The volume per atom of Ga2B3P2N3 (Cm) is to be brought to 9.6 Å³, within 0.1 Å³, by choice of the pressure. Runs at several settings are calculated with PET-MAD-S 1.6 in UPET 0.3.1. Only the settings 0, 5, 10 and 15 GPa can be used for the runs.

The first run is made at 0 GPa, and 10.3 Å³ is obtained. It is known that pressure lowers the volume per atom. With the current value too high, the search was therefore moved to 10 GPa, which gave 9.8 Å³.

The last two runs are joined by a straight line, which meets the target at about 14.0 GPa. The nearest setting, 15 GPa, gives 9.6 Å³. This result is accepted, as it falls within the tolerance of the target. The search required three runs.